Among 13 films that contain lithium, the search looks for a band gap of 3.3 eV, allowing 0.2 eV. Each candidate is calculated separately with PBE in VASP.

Earlier calculations give the mean nearest-neighbour distance of each candidate:

| candidate | crystal structure | film | mean nearest-neighbour distance (Å) |
|---|---|---|---|
| Li2PdO2(010) | Immm | 5.7 Å | 1.9421 |
| LiPb(110) | CsCl type | 5.0 Å | 3.0365 |
| Li2TaNbO6(010) | Amm2 | 13.3 Å | 1.8982 |
| LiPd3(111) | Cu3Au type | 4.5 Å | 2.7108 |
| Li2AgBr3(010) | C2/m | 6.0 Å | 2.6193 |
| Li2O(110) | antifluorite | 11.5 Å | 1.9674 |
| Li2CO3(001) | C2/c | 8.7 Å | 1.4953 |
| LiBO2(110) | I-42d | 6.0 Å | 1.5357 |
| LiPt(11-20) | WC type | 4.1 Å | 2.6538 |
| Li5Ga6In4Ru5(110) | – | 11 Å, In at the surface | 2.5962 |
| NaLiCl2O8(010) | Amm2 | 6.8 Å | 1.5760 |
| Li5Zn7Ag2P7(110) | – | 14 Å, Ag at the surface | 2.4689 |
| LiMg2Ag(110) | Heusler | 9.4 Å | 2.8405 |

The search is guided by earlier results for films that contain lithium, in which a larger mean nearest-neighbour distance mostly came with a smaller band gap. The calculation for Li5Ga6In4Ru5(110) comes first and yields 0.0 eV. The result falls short of the target. Next comes Li2TaNbO6(010), whose mean nearest-neighbour distance is smaller at 1.8982 Å. Result: 3.3 eV. The search ends with this crystal.